## Target mean nearest-neighbour distance for Zr2Pb3O7 (I4/mmm): search over pressure

At which pressure does the mean nearest-neighbour distance of Zr2Pb3O7 (I4/mmm) reach 2.17 Å, within 0.01 Å? Calculations with MACE-MPA-0 in MACE 0.3.16 answer this. Runs are possible only at 0, 3, 6 and 12 GPa.

Starting at 0 GPa, the result is 2.22 Å. The value is too high, and pressure usually brings the atoms closer together. The next setting is therefore 6 GPa, with a result of 2.19 Å. The last two runs give a linear estimate of about 10.0 GPa, so the next run is at 12 GPa, the nearest available setting. It gives 2.17 Å. The result lies within the tolerance of the target, and the search stops after three runs.